# Matching a wanted band gap on the k-point mesh within crystals of four elements

The 9 crystals of four elements are searched for a band gap on the k-point mesh of 2.20 eV, within 0.09 eV, by calculating one candidate at a time with PBE+U in VASP. Zero stands for any gap under 0.1 eV. The formation energy of each candidate is known from earlier calculations:

```
candidate     structure  formation energy (eV/atom)
NaV3S2O14           R32                       -2.08
Eu2ZnSiP         Cmc2_1                       -0.60
Eu3Pd4Si2Ge2       Immm                       -0.73
Sc2V3InO9        P6_3cm                       -2.81
BaCa2Fe6O12         P-6                       -2.15
NiSnP2O8         Pmc2_1                       -2.31
MgV2Co2O8          C2/m                       -2.18
Cs2HfMn3F12        R-3m                       -3.35
V2TlAgO6           C2/c                       -1.90
```

In earlier results for crystals of four elements, the band gap on the k-point mesh is mostly smaller where the formation energy is higher. Candidates are chosen accordingly.

1. The first candidate is NaV3S2O14, with a band gap on the k-point mesh of 1.93 eV.
2. This is too low, so a crystal with a lower formation energy comes next: NiSnP2O8, with -2.31 eV/atom. It gives 2.26 eV.

The result is within the tolerance, and this crystal is the one sought.